### Adjusting biaxial strain in the (0001) plane to set the volume per atom of ZrHfAl4C5 (R3m)

The question is at which biaxial strain in the (0001) plane the volume per atom of ZrHfAl4C5 (R3m) equals 11.60 Å³, to within 0.03 Å³. It is answered by r2SCAN calculations carried out in VASP 6.6.1. Runs are available only at the following settings: -1.5, -0.75, 0, +0.75 and +1.5 %.

Starting at 0 %, the result is 11.88 Å³.

The current result is too high. It is known that stretching a crystal usually gives it more volume. Accordingly, -1.5 % is chosen next. Result: 11.60 Å³.

The tolerance is met. No further runs are made.